Aim: a crystal among 9 crystals of space group R3m with a band gap of 0.398 eV, within 0.050 eV. Method: r2SCAN+D4 in VASP 6.6.1, one candidate at a time. Before starting, I collect the known volume per atom of each candidate from earlier calculations in a table.

```
candidate   volume per atom (Å³)
MgZn2In2O6                12.646
Al2AsP                    21.433
BiSbTe3                   34.146
BiSbSe3                   28.266
GaSbTe2Se                 28.346
ZnSiN2                    10.380
InTe                      36.300
In4SbAs2P                 29.107
BiSbS3                    25.350
```

Earlier results for crystals of space group R3m show that those with a larger volume per atom mostly have a smaller band gap. I use this to guide the choice of the next candidate.

1. My first calculation is for In4SbAs2P. It gives 0.000 eV.
2. Too low. The next candidate has a smaller volume per atom: Al2AsP (21.433 Å³). The result is 1.702 eV.
3. I estimate with a straight line through the last two results that the target lies at a volume per atom of about 27.312 Å³. The nearest remaining candidate, BiSbSe3 (28.266 Å³), gives 0.425 eV.

This is the crystal sought. The search is complete.